Calculations with LDA in the unnamed code are used to find the isotropic strain at which the energy above the undeformed crystal of SrTiO3 (cubic perovskite) is 34 meV/atom, within 3 meV/atom. Only the settings +0.6, +1.2, +1.8, +2.4 and +3 % are accessible to the calculations.

The first run, at +1.2 %, gives 9 meV/atom. The current value is too low. It is known that the energy rises as the crystal is deformed further. The search therefore moves to +2.4 %, which yields 34 meV/atom. The target, 34 meV/atom, is thus reached within the tolerance after two runs.